Runs with r2SCAN in the unnamed code are used to find the share of Si replaced by Ge that brings the Poisson's ratio of Si (diamond) to 0.1930, within 0.0004. The choice is limited to 0, 25, 50, 87.5 and 100 %, since runs are possible only there.

A first run at 50 % yields 0.1976. The result lies above the target, and one run cannot tell which way to move. Trying 100 % gives 0.1928. This is within the tolerance, so the search ends after two runs.